Which of 10 crystals with the rock-salt structure has a volume per atom of 29.584 Å³, within 0.500 Å³? Each candidate is calculated in turn. The calculations use PET-MAD-S 1.6 in UPET.

Known values of the mean atomic mass for the candidates are these.

| candidate | mean atomic mass (u) |
|---|---|
| YTe | 108.3 |
| AlP | 29.0 |
| YSb | 105.3 |
| NaCl | 29.2 |
| InS | 73.4 |
| GaP | 50.3 |
| MgTe | 76.0 |
| YAs | 81.9 |
| InP | 72.9 |
| BP | 20.9 |

Earlier results cover crystals with the rock-salt structure. In them, a larger volume per atom usually accompanies a higher mean atomic mass. That trend guides which candidate comes next.

1. The search starts with MgTe. The result is 26.372 Å³.
2. This lies below the target. The search moves to a higher mean atomic mass. The candidate is YAs (81.9 u), and it gives 24.646 Å³.
3. With YAs, the result drifted away from the target. So the mean atomic mass is only a rough guide. The search goes on. Being too low, the result calls for a higher mean atomic mass. YSb, with 105.3 u, gives 29.817 Å³.

The match is found. The search ends here, after three runs.